### Selecting from crystals that contain zinc a crystal with a wanted band gap

Find, among 11 crystals that contain zinc, one with a band gap of 1.183 eV within 0.090 eV. Each candidate is calculated in turn with PBEsol in VASP 6.6.1. Before these calculations, the crystal structures were relaxed with r2SCAN. Known beforehand is the mean atomic mass of every candidate:

| candidate | mean atomic mass (u) |
|---|---|
| Zn3Ag3Sn2 (Pmm2) | 94.6 |
| Mg4Zn3O7 (C2/m) | 29.0 |
| Mg3Zn2Cd3Te8 (Pm) | 97.6 |
| Zn3Ga2Ag3 (Pmm2) | 82.4 |
| LaZnSbS (P4/nmm) | 89.5 |
| ZnF2 (rutile) | 34.5 |
| Mg4Zn2CdO7 (C2/m) | 32.3 |
| Zn3Ag3Pb2 (Pmm2) | 116.8 |
| CdZnS2 (P6_3mc) | 60.5 |
| InGaZnO4 (R3m) | 44.8 |
| Ti2ZnGeO6 (R3) | 33.0 |

Use the trend found earlier for crystals that contain zinc: a higher mean atomic mass mostly means a smaller band gap. Calculating Zn3Ga2Ag3 first yields a band gap of 0.000 eV. Too low, so the next pick has a lower mean atomic mass: InGaZnO4, 44.8 u, giving 1.184 eV. Its value matches 1.183 eV within the tolerance, so this is the crystal looked for.